### A worked example: strain along [010] under uniaxial stress and the density of Ti2S3O (Amm2)

The task is to find the strain along [010] under uniaxial stress at which Ti2S3O (Amm2) has a density of 3.690 g/cm³. A result within 0.004 g/cm³ counts. We use LDA in CP2K 2026.2. Keep in mind that we cannot pick any setting we like. Runs exist for -1.6, -0.8, 0, +0.8 and +1.6 % and nothing else.

The first run is at +0.8 %. It gives 3.638 g/cm³. So far the value is too low. Since stretching a crystal usually lowers its density, the search moves to 0 %. That run gives 3.659 g/cm³.

The value improved but has not reached the target. We push on to −0.8 %. This gives 3.679 g/cm³. Draw a straight line through the last two runs. It reaches the target at about −1.24 %. The nearest available setting is −1.6 %. It gives 3.699 g/cm³. No setting reaches the target. The target of 3.690 g/cm³ lies between the results for −1.6 % and −0.8 %, which are neighbours, but neither is within the tolerance. The closest is −1.6 %, with 3.699 g/cm³. A straight line between the two results reaches the target at about −1.24 %.